# Identifying a crystal among crystals that contain aluminium with a required transverse speed of sound

Among 13 crystals that contain aluminium, a crystal with a transverse speed of sound of 3.360 km/s, within 0.080 km/s, is sought. The candidates are calculated individually with PET-MAD-S 1.6 in UPET. The mean atomic mass of each candidate is already known and is listed below.

| candidate | structure | mean atomic mass (u) |
|---|---|---|
| Al2Ga2P3N | Cm | 37.5 |
| YAl3Ga2N6 | Cm | 32.8 |
| AlCuAg | P3m1 | 66.1 |
| AlInAs2 | P-4m2 | 72.9 |
| YAl3 | Cu3Au type | 42.5 |
| ScAl2GaS6 | R3 | 36.1 |
| Li2AlInS4 | I-4 | 35.5 |
| Al2GaAs2P | P1 | 50.8 |
| Al3In3Sb2AsP3 | Amm2 | 69.7 |
| AlGaS3 | C2/m | 38.6 |
| CaAl4PbSe8 | P422 | 70.5 |
| AlIn2Sb3 | I-4m2 | 103.7 |
| AlGa3Sb2As2 | Pmm2 | 78.7 |

The selection is guided by a trend seen in earlier results for crystals that contain aluminium: those with a higher mean atomic mass tend to have a lower transverse speed of sound.

For the first candidate, CaAl4PbSe8, the transverse speed of sound comes out as 2.128 km/s. The value lies below the target. Moving to a lower mean atomic mass, the next choice is ScAl2GaS6 (mean atomic mass: 36.1 u), with the result 3.477 km/s. On a linear estimate from the last two results, a mean atomic mass of roughly 39.1 u is required. The nearest remaining candidate is AlGaS3, at 38.6 u, which yields 3.571 km/s. AlGaS3 does not follow the expected trend: its result lies further from the target. This shows that mean atomic mass is not all that counts. The search continues. Since the value exceeds the target, the next candidate has a higher mean atomic mass. This is YAl3 (42.5 u), which yields 4.018 km/s. For YAl3, the result departs from the target despite the trend, which indicates that factors other than mean atomic mass play a part. The search goes on. Being too high, the last result points to a higher mean atomic mass. AlCuAg, with 66.1 u, is calculated next and gives 2.163 km/s. A straight line through the last two results puts the target at a mean atomic mass of about 50.9 u. Of the remaining candidates, Al2GaAs2P comes closest (50.8 u), and it gives 3.316 km/s. Since the value is sufficiently close to the target of 3.360 km/s, this is the crystal that was being looked for. The search required six runs.